The task: find the pressure at which H9C14I (Pnma) has a band gap of 2.353 eV, to within 0.060 eV. Each run is an r2SCAN+D3(BJ) calculation in the unnamed plane-wave code. Keep in mind that runs can be done at 0, 1.5, 3 and 6 GPa and nowhere in between.

The first run, at 0 GPa, gives 2.737 eV.

The first result, taken at an end of the range, was too high. That leaves settings on one side only, so we go on with 3 GPa, which yields 2.531 eV.

A linear estimate from the last two runs points to about 5.6 GPa, so we run at 6 GPa, the closest setting, and get 2.217 eV.

No setting hits the target. The neighbours 3 GPa and 6 GPa give results on either side of 2.353 eV, but neither is within the tolerance. The closer one is 6 GPa, with 2.217 eV. A straight line between the two reaches 2.353 eV at about 4.7 GPa.